For TiSi2O6 (C2), the biaxial strain in the (001) plane is sought at which the volume per atom comes to 15.817 Å³, within 0.040 Å³. Each run is a calculation with CHGNet 0.3.0 in the chgnet package. The set of settings at which calculations were possible is limited to -3, -2, -1 and 0 %.

The starting point is 0 %, for which the calculation returns 15.999 Å³.

Given that the present result is too high, and given that stretching a crystal usually gives it more volume, the appropriate next setting is −1 %. It gives 15.815 Å³.

This meets the target: at −1 %, the value is 15.815 Å³.